Tuning the uniaxial stress of MgZn3O4 (Pmm2) by strain along [100] under uniaxial stress

The goal is a uniaxial stress of 0.90 GPa for MgZn3O4 (Pmm2), within 0.20 GPa. We vary the strain along [100] under uniaxial stress and calculate with PBEsol in SIESTA 5.4.2. Calculations are available only at -1.6, -0.8, +0.8 and +1.6 %.

A first run at −0.8 % yields −0.92 GPa. The current result is too low. It is known that more stretching needs more tensile stress. The search therefore moves to +1.6 %, which gives 1.41 GPa. The last two runs suggest, by a straight line, about +1.07 %. The closest setting we can use is +0.8 %. It yields 0.91 GPa. It matches the target of 0.90 GPa within the tolerance. No further runs are needed.

All runs described above are listed below in order.

| strain (%) | uniaxial stress (GPa) |
|---|---|
| −0.8 | −0.92 |
| 1.6 | 1.41 |
| 0.8 | 0.91 |